The task is to find the biaxial strain in the (100) plane at which the density of In2Ge2O7 (C2/m) reaches 5.79 g/cm³, within 0.01 g/cm³, using LDA calculations in VASP 6.6.1. The available settings were limited to -3.6, -2.4, -1.2 and 0 %.

The first run, at 0 %, gives 5.72 g/cm³. The value so far is too low. Since stretching a crystal usually lowers its density, the next setting is −2.4 %, which gives 5.86 g/cm³. The last two runs, joined by a straight line, point to about −1.2 %. The run is made at −1.2 %, the nearest available setting, with a result of 5.79 g/cm³. With this value inside the tolerance, the search stops after three runs.